The question for this part of the work was at what share of Al replaced by Ga the density of Al2Ru (Fddd) comes to 6.213 g/cm³, within 0.200 g/cm³. We answered it with HSE06 calculations in VASP. Only the settings 0, 25, 50, 75 and 100 % were available for runs, and no values between them have been computed.

We began at 50 % and obtained 7.970 g/cm³. Since the value was above the target and one run alone gave no indication of direction, we tried 100 % next and obtained 9.527 g/cm³.

That step was in the wrong direction, and turning to the other side at 25 % gave 7.138 g/cm³. That step was in the right direction but fell short, and going on to 0 % gave 6.300 g/cm³. The result matches the target of 6.213 g/cm³ within the tolerance, and with four runs made the search was finished.